The aim is to set the biaxial strain in the (001) plane so that Si2GeSn3N8 (Pm) reaches a band gap of 1.263 eV, to within 0.002 eV. Calculations with PBE in Quantum ESPRESSO are used for this. The available settings are -0.75, 0, +0.75 and +1.5 %. No others can be run.

To begin, we take 0 %. This yields 1.259 eV. The value is below the target. To find out which way to move, we add a run at +1.5 %. This gives 1.136 eV. Wrong direction. The next run is at −0.75 %, on the other side, and gives 1.264 eV. That lies within the tolerance. The search is complete after three runs. For a more precise answer, interpolate between the runs. Exactly 1.263 eV corresponds to about −0.600 %.